## Search over biaxial strain in the (001) plane for the volume per atom of SnS (rock salt)

SnS (rock salt), volume per atom. Want 24.395 Å³, within 0.090 Å³. Will scan biaxial strain in the (001) plane. PBEsol calculations in SIESTA. The available settings are -1, 0, +1 and +2 %. Nothing in between can be run.

At 0 % the value is 24.134 Å³.

Value too low at this point. Stretching a crystal usually gives it more volume, so we try +1 % next. The run gives 24.568 Å³.

There is no setting that works. 0 % gives a result on one side of 24.395 Å³, +1 % on the other. Both are outside the tolerance. We keep +1 %, with 24.568 Å³, as the closest. Between the two, a straight line reaches the target at about +0.6 %.